**Finding the biaxial strain in the (001) plane that gives AlB2N3 (P-4m2) a wanted maximum zone-centre phonon frequency without LO shift**

At which biaxial strain in the (001) plane does the maximum zone-centre phonon frequency without LO shift of AlB2N3 (P-4m2) reach 1127 cm⁻¹, within 1 cm⁻¹? We answer this with PBEsol calculations in VASP. The choice is limited to 0, +0.5, +1 and +1.5 %, the only settings at which runs can be made.

A first run at 0 % gives 1151 cm⁻¹. The first result, taken at an end of the range, was too high. That leaves settings on one side only, so we go on with +0.5 %, which yields 1143 cm⁻¹. A straight line through the last two runs reaches the target at about +1.50 %. The nearest available setting is +1.5 %, which gives 1127 cm⁻¹. This meets the target within the tolerance, and the search ends.